**Finding the right biaxial strain in the (0001) plane for a chosen volume per atom in HgCdSe2 (R3m)**

The question here is which biaxial strain in the (0001) plane brings the volume per atom of HgCdSe2 (R3m) to 27.3 Å³, within 0.1 Å³. We answer it with Stillinger-Weber calculations in LAMMPS. The choice is limited to the settings that can actually be calculated, namely -3, -2, -1 and 0 %.

The search opens at 0 %, with a result of 27.9 Å³. With the current value too high, we can use a simple physical fact. Stretching a crystal usually gives it more volume. Following this, the search moves to -2 % and obtains 27.2 Å³. This is close enough to the target of 27.3 Å³, and the search stops.